Which of the crystals of space group I-42m has the wanted minimum direct gap

The question is which of 10 crystals of space group I-42m reaches a minimum direct gap of 3.29 eV within 0.10 eV. Each candidate gets its own PBEsol calculation in VASP 6.6.1. Below is the mean nearest-neighbour distance of each candidate, taken from earlier calculations.

| candidate | mean nearest-neighbour distance (Å) |
|---|---|
| AlCd2AuTe4 | 2.694 |
| BaCaZr2O6 | 2.193 |
| CsAg2PS4 | 2.342 |
| TiZnCu2Se4 | 2.397 |
| Cs3TaO8 | 1.902 |
| ZnBe3O4 | 1.696 |
| Ga4AsP3 | 2.365 |
| HfZnCu2S4 | 2.301 |
| CaLi2PbO4 | 2.038 |
| CsKY2Cd2N4 | 2.441 |

The choice is guided by earlier results for crystals of space group I-42m, where a larger mean nearest-neighbour distance has mostly come with a smaller minimum direct gap.

My first calculation is for CsAg2PS4. The result is 1.79 eV.

That is too low, so I take a crystal with a smaller mean nearest-neighbour distance: Cs3TaO8, with 1.902 Å. It gives 3.35 eV.

That matches the target of 3.29 eV, so the search ends here after two runs.